Search over the biaxial strain in the (0001) plane for a target density of BeO (wurtzite)

Calculations with SevenNet-l3i5+D3(BJ) in SevenNet were used to establish the biaxial strain in the (0001) plane at which BeO (wurtzite) attained a density of 2.99 g/cm³, with a tolerance of 0.01 g/cm³. The grid of settings comprised 0, +1.2, +2.4 and +3.6 % only.

The initial setting was +3.6 %, giving 2.88 g/cm³. The result was too low. It is known that stretching a crystal usually lowers its density. The search therefore moved to +1.2 %, and this run gave 2.99 g/cm³. The result met the target of 2.99 g/cm³ within the tolerance, so no further runs were made.